# Finding the biaxial strain in the (11-20) plane that gives BaCd2P2 (P-3m1) the right density

To settle which biaxial strain in the (11-20) plane yields a density of 5.58 g/cm³ for BaCd2P2 (P-3m1), within 0.02 g/cm³, a series of PBEsol calculations was run in GPAW. Because runs can only be performed at -3, -1.5, 0, +1.5 and +3 %, the question comes down to choosing among these settings.

The search begins at -1.5 %, where the result is 5.81 g/cm³.

It is known that stretching a crystal usually lowers its density. Since the value found so far is too high, the search shifts accordingly to 0 %, where the result is 5.69 g/cm³.

A straight line through the last two runs reaches the target at about +1.4 %. The nearest available setting is +1.5 %, which gives 5.57 g/cm³.

The result sits close enough to the target to count as a hit, and the search finishes after three runs.